The target is a density of 8.3 g/cm³, with a tolerance of 0.1 g/cm³, and the candidates are 13 crystals of space group R-3m. Their density is calculated one by one with LDA in CP2K 2026.2.

For all candidates the mean atomic mass is available in advance, as shown below.

| candidate | mean atomic mass (u) |
|---|---|
| As3P | 63.93 |
| MgZnSe2 | 61.91 |
| Ni3Pb2Se2 | 106.92 |
| As2Se3 | 77.35 |
| SiGe5N8 | 35.95 |
| Sb2Te2Se | 115.54 |
| Co3Sn2S2 | 68.33 |
| Sb2S3 | 67.94 |
| KYS2 | 48.03 |
| GaAs | 72.32 |
| CdSn3Se2S2 | 86.33 |
| Bi8Te9 | 165.90 |
| GaAlSb2 | 85.06 |

Earlier results suggest a useful rule for crystals of space group R-3m: where the mean atomic mass is higher, the density is mostly higher as well. The search followed this rule in choosing candidates.

The first calculation is made for Sb2Te2Se and gives 6.5 g/cm³. With the result too low, Bi8Te9 is chosen next for its higher mean atomic mass of 165.90 u. It gives 8.3 g/cm³. With this result the search is complete: this crystal is the one that was looked for, and it took two runs to find it.